Searching among films that contain phosphorus for a target electron affinity

The task is to find, among 14 films that contain phosphorus, a crystal with an electron affinity of 3.98 eV, within 0.06 eV. Candidates are calculated one after another with PBEsol in VASP.

The following table gives the band gap of the candidates, as obtained in earlier calculations.

<table>
<tr><th>candidate</th><th>crystal structure</th><th>film</th><th>band gap (eV)</th></tr>
<tr><td>AlInAsP(010)</td><td>Cc</td><td>4.1 Å</td><td>1.83</td></tr>
<tr><td>In2AsP(110)</td><td>I-42d</td><td>6.3 Å</td><td>0.44</td></tr>
<tr><td>Ba2PCl(11-20)</td><td>R-3m</td><td>9.2 Å</td><td>1.18</td></tr>
<tr><td>Al3Ga2P4N(010)</td><td>Cm</td><td>3.7 Å</td><td>2.28</td></tr>
<tr><td>Ga3InSb2AsP(010)</td><td>Cm</td><td>10.5 Å</td><td>0.65</td></tr>
<tr><td>BiPO4(001)</td><td>Cmcm</td><td>3.6 Å</td><td>3.08</td></tr>
<tr><td>AlGa4P5(11-20)</td><td>R3m</td><td>3.8 Å</td><td>1.83</td></tr>
<tr><td>AgP2(001)</td><td>P2_1/c</td><td>14.2 Å</td><td>0.24</td></tr>
<tr><td>ZnSiP2(110)</td><td>I-42d</td><td>9.5 Å</td><td>0.86</td></tr>
<tr><td>InBP2(11-20)</td><td>R3m</td><td>5.4 Å</td><td>0.19</td></tr>
<tr><td>AlB3P2N2(010)</td><td>Cm</td><td>7.6 Å</td><td>0.71</td></tr>
<tr><td>Al2InPN2(11-20)</td><td>P3m1</td><td>3.5 Å</td><td>1.99</td></tr>
<tr><td>AlIn2As2P(010)</td><td>Imm2</td><td>12.5 Å</td><td>1.00</td></tr>
<tr><td>Ga3AsP2(11-20)</td><td>P3m1</td><td>5.8 Å</td><td>0.25</td></tr>
</table>

In earlier results for films that contain phosphorus, the band gap and the electron affinity mostly move in opposite directions: a larger band gap goes with a smaller electron affinity. This is used to select the next candidate.

1. The search opens with AlInAsP(010). Its electron affinity is 3.74 eV.
2. Too low. We move to a smaller band gap and take Ba2PCl(11-20), whose band gap is 1.18 eV. The result is 1.82 eV.
3. The calculation for Ba2PCl(11-20) does not follow the rule of thumb, since it moved away from the target. The band gap alone is therefore not decisive, and the search continues. Since the value lies below the target, InBP2(11-20) follows, with its smaller band gap of 0.19 eV. It yields 4.10 eV.
4. From the last two results, a linear estimate places the target near a band gap of 0.24 eV. AgP2(001), with 0.24 eV, is the nearest candidate left and gives 4.99 eV.
5. The result for AgP2(001) moved away from the target, against the rule of thumb, so the band gap is not all that counts. The search continues. Since the value lies above the target, AlIn2As2P(010) follows, with its larger band gap of 1.00 eV. It yields 3.99 eV.

This agrees with the target of 3.98 eV within the tolerance, which identifies the crystal sought after five runs.